## The maximum zone-centre phonon frequency without LO shift of crystals of space group P3m1: a search for a given value

To identify which of 12 crystals of space group P3m1 reaches a maximum zone-centre phonon frequency without LO shift of 335.96 cm⁻¹ within 20.00 cm⁻¹, the maximum zone-centre phonon frequency without LO shift is calculated candidate by candidate with r2SCAN as implemented in the unnamed plane-wave code.

As a starting point, the mean nearest-neighbour distance of each candidate, as determined in earlier calculations, is shown below.

| candidate | mean nearest-neighbour distance (Å) |
|---|---|
| TaWGe | 2.6460 |
| Al3Ga3AsP5 | 2.3765 |
| MgZn3Te4 | 2.6637 |
| NiRhRu2 | 2.5608 |
| Ga2InSb2P | 2.5504 |
| AlInBN3 | 1.7554 |
| MgZnHgTe3 | 2.7275 |
| Cd2HgSe3 | 2.6600 |
| ZnS | 2.3335 |
| MgGeAsN | 2.0490 |
| AlGaInAs3 | 2.4821 |
| Cd3TeS2 | 2.5886 |

Among crystals of space group P3m1, a larger mean nearest-neighbour distance has been found in earlier results to go mostly with a lower maximum zone-centre phonon frequency without LO shift, and the selection was guided accordingly.

Calculation of TaWGe as the first candidate yields 255.71 cm⁻¹. To raise the result, a crystal with a smaller mean nearest-neighbour distance is selected: NiRhRu2 (2.5608 Å). Its calculation yields 273.59 cm⁻¹. From a straight line through the last two points, the target is expected near a mean nearest-neighbour distance of 2.2636 Å. Among those remaining, ZnS (2.3335 Å) is nearest, and its calculation gives 341.81 cm⁻¹. This crystal is therefore the one that was sought, and the search was concluded after three runs.